### The biaxial strain in the (100) plane at which ZnSnP2 (I-42d) reaches the wanted density

In this part we want to find the biaxial strain in the (100) plane at which the density of ZnSnP2 (I-42d) reaches 4.641 g/cm³, within 0.004 g/cm³. To answer this we ran calculations with PET-OMAD-S+D3(BJ) in UPET. The runs were limited to 0, +0.8, +1.6 and +2.4 %, so no other settings were available to us.

We started at +1.6 % and got 4.667 g/cm³.

Our current value is too high. From physics we expect that stretching a crystal usually lowers its density. Following that, we chose +2.4 %, and it gave 4.640 g/cm³. That lies within the tolerance of the target, so no more runs are needed.